Calculations with PBEsol in GPAW were used to establish at which biaxial strain in the (001) plane the mean nearest-neighbour distance of Sr2HfTiO6 (I4/m) comes to 2.0889 Å, with a tolerance of 0.0007 Å. The runs are restricted to the settings -1.5, -1, -0.5 and 0 %.

At 0 %, the first calculation yielded 2.0992 Å. It is known that stretching a crystal usually moves its atoms apart. Because the current value is too high, -1 % was chosen next, and it yielded 2.0894 Å. This is within the tolerance of the target, and the search was ended after two runs.